A search of crystals that contain arsenic for a given minimum direct gap

The target is a minimum direct gap of 2.59 eV, within 0.09 eV. The candidates are 14 crystals that contain arsenic. They are calculated one after the other with LAK in VASP.

We start from earlier calculations of the volume per atom. The table gives it for every candidate.

```
candidate           volume per atom (Å³)
K4CdAs2 (R-3m)                      39.0
AlBAsN (R3m)                        12.6
CsZnAs (P-6m2)                      32.2
Y2AsPS8 (I-4m2)                     24.8
InAs (zinc blende)                  30.0
In2AsP (P3m1)                       28.3
OsAs2 (Pnnm)                        17.6
Sr3Si2As4 (C2/c)                    27.9
ZnBiAsSe (R3m)                      31.1
NaAsSe2 (R3m)                       24.1
BAs (wurtzite)                      14.1
Mg2AsCl (R3m)                       26.8
AlAs (zinc blende)                  23.5
Al5Sb3As2 (I-4m2)                   27.7
```

Earlier results for crystals that contain arsenic show that a larger volume per atom mostly goes with a smaller minimum direct gap. This guides the choice among these candidates.

1. Y2AsPS8 is calculated first and gives 1.20 eV.
2. Too low. Next comes BAs, whose volume per atom is smaller at 14.1 Å³. Its result is 2.63 eV.

The result matches the target within the tolerance. The search ends with this crystal after two runs.